This search covers 11 films with (11-20) faces that contain nitrogen. The aim is a minimum direct gap of 2.146 eV, within 0.080 eV, calculated with PBEsol in VASP 6.6.1, one crystal after another.

Earlier calculations give the mean nearest-neighbour distance for each candidate, listed in the table below.

| candidate | crystal structure | film | mean nearest-neighbour distance (Å) |
|---|---|---|---|
| Al4PN3(11-20) | P3m1 | 8.2 Å | 1.91 |
| AlBN2(11-20) | R3m | 8.5 Å | 1.59 |
| NaTaN2(11-20) | R-3m | 7.8 Å | 2.12 |
| Al5AsP2N2(11-20) | R3m | 7.1 Å | 2.10 |
| GaBN2(11-20) | P3m1 | 8.6 Å | 1.60 |
| GaN(11-20) | R-3m | 9.4 Å | 1.69 |
| ScBN2(11-20) | P3m1 | 4.6 Å | 1.63 |
| AlGaPN(11-20) | P3m1 | 6.9 Å | 1.98 |
| BN(11-20) | wurtzite | 3.8 Å | 1.46 |
| AlGa2N3(11-20) | P3m1 | 9.5 Å | 1.88 |
| ZnGeN2(11-20) | P3m1 | 6.4 Å | 1.84 |

Within films with (11-20) faces that contain nitrogen, earlier results show that a larger mean nearest-neighbour distance mostly means a smaller minimum direct gap. The search relies on this rule for these crystals only.

Starting candidate GaN(11-20). Result: 0.549 eV. Too low. We pick BN(11-20) with a smaller mean nearest-neighbour distance of 1.46 Å and obtain 2.650 eV. From the last two results, a straight line places the target at a mean nearest-neighbour distance of about 1.52 Å. AlBN2(11-20), with 1.59 Å, lies closest and yields 2.568 eV. Since the value is too high, we try ScBN2(11-20), which has a larger mean nearest-neighbour distance (1.63 Å). Result: 1.380 eV. We fit a straight line to the last two results and find a mean nearest-neighbour distance of about 1.60 Å. Among the rest, GaBN2(11-20) (1.60 Å) is nearest. It gives 2.131 eV. This is the crystal we want, and the search ends.